At which pressure does the density of ScAlN2 (R3m) come to 3.473 g/cm³, within 0.010 g/cm³? Calculations with r2SCAN, run in VASP 6.6.1, are used to find out. Calculations are available only at 0, 4, 8 and 16 GPa.

The first run, at 0 GPa, gives 3.331 g/cm³.

At this stage the result is too low. It is known that pressure raises the density, so the search moved to 8 GPa, which gave 3.479 g/cm³.

This lies within the tolerance, so the search ends here.